Our aim was to tune the pressure until the lattice parameter c of W3MoO12 (Pmm2) came within 0.01 Å of 3.88 Å. All runs were done in the chgnet package with CHGNet 0.3.0. The runs were limited to 0, 4, 8 and 12 GPa, so no other settings were available to us.

At 0 GPa, the result is 3.93 Å. Our current value is too high. From physics we expect that pressure usually shortens the lattice parameters. Following that, we chose 8 GPa, and it gave 3.85 Å. The linear estimate from the last two runs is about 5.0 GPa. We used 4 GPa, the nearest available setting, which gives 3.88 Å. That lies within the tolerance of the target, so no more runs are needed.